Sc2VN3 (P-3m1): density controlled by strain along [11-20] under uniaxial stress

We look for the strain along [11-20] under uniaxial stress that brings the density of Sc2VN3 (P-3m1) to 5.07 g/cm³, within 0.01 g/cm³, using LDA calculations in VASP. Only the settings 0, +1.2, +2.4 and +3.6 % are available for runs.

A first run at 0 % yields 5.14 g/cm³. +1.2 % is chosen next, because the value is too high and stretching a crystal usually lowers its density. It gives 5.11 g/cm³. Drawing a straight line through the last two results puts the target near +2.8 %. The run at +2.4 %, the nearest setting, gives 5.07 g/cm³. The target 5.07 g/cm³ is met within the tolerance, and the search ends.

The runs above, listed in the order in which they were carried out:

```
strain (%)  density (g/cm³)
0                      5.14
1.2                    5.11
2.4                    5.07
```